### The minimum direct gap of WTeSe (single layer) as a function of biaxial strain in its plane

The question here is which biaxial strain in its plane gives WTeSe (single layer) a minimum direct gap of 1.589 eV, within 0.020 eV, and we settled it with HSE06 calculations in VASP. The crystal structures had been relaxed beforehand with PBE. The available runs are restricted to 0, +1.5, +3 and +4.5 %, and intermediate settings were not computed.

The search began at 0 %, where the value is 1.782 eV. With the first run at an extreme setting giving too high a value, there was only one way to go, and +3 % was run next, giving 1.425 eV. By a linear estimate from the last two results the target lies near +1.6 %, so the next run was at +1.5 %, the closest available, giving 1.590 eV. With this the target of 1.589 eV is met within the tolerance, and the search is complete.

A complete list of these runs, in the order in which they were made, is given in the table that follows.

| strain (%) | minimum direct gap (eV) |
|---|---|
| 0 | 1.782 |
| 3 | 1.425 |
| 1.5 | 1.590 |